Calculations with PBEsol in Quantum ESPRESSO 7.5 are used to search 9 sheets that contain bromine for one with an ionisation energy of 6.318 eV, within 0.060 eV. Only one candidate is calculated at a time.

The table below lists the band gap of the candidates, taken from earlier calculations.

```
candidate  band gap (eV)
HgPbBr4            1.955
AgBr               1.792
BiSBr              1.649
AuBr               0.280
GaSBr              1.443
CaMg2Br6           4.597
TiCdBr5Cl          1.474
CuBr               1.571
TiCdBrCl5          1.819
```

Among sheets that contain bromine, a larger band gap has mostly been found to go with a higher ionisation energy. The choice of candidates is guided accordingly.

The first candidate is CaMg2Br6, and its ionisation energy is found to be 7.388 eV. A value above the target calls for a crystal with a smaller band gap. The choice falls on TiCdBrCl5 (1.819 eV), which yields 7.487 eV. The result for TiCdBrCl5 has moved away from the target, contrary to the rule of thumb, so the band gap is evidently not all that matters. The search is nevertheless continued. As the result is too high, AuBr is taken next, its band gap of 0.280 eV being smaller. The calculation gives 5.862 eV. Since the result falls short of the target, the next candidate should have a larger band gap. GaSBr is chosen (1.443 eV), and 6.290 eV is obtained. This result is within the tolerance of the target, so the search among the crystals is complete.